# Films that contain iridium: selection by density of states near the Fermi level

This report covers a search among 13 films that contain iridium for a density of states near the Fermi level of 0.414 states/eV per atom within 0.040 states/eV per atom. Each candidate is calculated separately with PBE in VASP 6.6.1. For each candidate, the mean nearest-neighbour distance from earlier calculations is as follows.

| candidate | crystal structure | film | mean nearest-neighbour distance (Å) |
|---|---|---|---|
| NiPd2IrGe2(001) | P-4m2 | 12.9 Å | 2.50 |
| TiIrO4(010) | Cmmm | 9.8 Å | 1.95 |
| MgMn2Ir(100) | Ama2 | 4.5 Å | 2.59 |
| NiIrSiGe(100) | Pmn2_1 | 7.1 Å | 2.34 |
| Co3Ir(110) | Cmc2_1 | 13.1 Å | 2.49 |
| CoIrSi4(101) | P4/mmm | 12.8 Å | 2.31 |
| NiIr2(0001) | CdI2 type | 19.2 Å | 2.58 |
| Al9Ir2(001) | P2_1/c | 4.4 Å | 2.46 |
| GaIr2Pb(11-20) | P-6m2 | 7.9 Å | 2.55 |
| ZnIr2Si2(0001) | P-3m1 | 11.0 Å | 2.43 |
| Ir2Ru5(110) | – | 9 Å, Ir at the surface | 2.63 |
| IrRuSi4(11-20) | R-3m | 6.0 Å | 2.41 |
| IrRu(11-20) | R-3m | 8.1 Å | 2.59 |

In earlier results for films that contain iridium, mean nearest-neighbour distances and densities of states near the Fermi level mostly moved in the same direction: a larger mean nearest-neighbour distance, a higher density of states near the Fermi level. This trend guides the selection here.

Ir2Ru5(110) is calculated first and gives 1.342 states/eV per atom. This is too high, so a crystal with a smaller mean nearest-neighbour distance is next: CoIrSi4(101), with 2.31 Å. It gives 0.348 states/eV per atom. A straight line through the two latest points meets the target near a mean nearest-neighbour distance of 2.33 Å, so NiIrSiGe(100) (2.34 Å) is chosen. Result: 0.538 states/eV per atom. Search closed without a match. From the results so far and the rule guiding the search, the wanted crystal should have a mean nearest-neighbour distance between 2.31 Å and 2.34 Å, yet none of the untried candidates falls in that range. The closest result was that of CoIrSi4(101), at 0.348 states/eV per atom.